The task: find the shear strain between [1-100] and [11-20] at which Y4Ti3SnO14 (R-3m) has a minimum direct gap of 3.448 eV, within 0.008 eV. We calculate with r2SCAN in VASP. We treat the settings as a discrete list: 0, +1.5, +3 and +4.5 %. A run at any value outside this list is not possible.

We start with 0 % and obtain 3.540 eV. Our first choice is the setting at one end of the range, and the result is too high. Only one side is left to search. We continue with +3 %, which gives 3.445 eV.

The result matches 3.448 eV within the tolerance, which ends the search. For exactly 3.448 eV, interpolation between the runs suggests about +2.91 %.